To find the share of W replaced by Mo at which W2SeS3 (single layer) has an electron affinity of 4.13 eV (within 0.01 eV), I did a series of LDA runs with VASP. I should mention that I'm limited to 0, 25, 50, 75 and 100 %, and runs at any other setting aren't possible.

I started at 50 %, which gave 4.09 eV. That is below the target. To see which way the value moves, a second run was needed, and at 100 % it gave 4.17 eV. A straight line through the last two runs reaches the target at about 75 %. The nearest available setting is 75 %, which gave 4.12 eV. That falls within the tolerance, so no further runs were needed.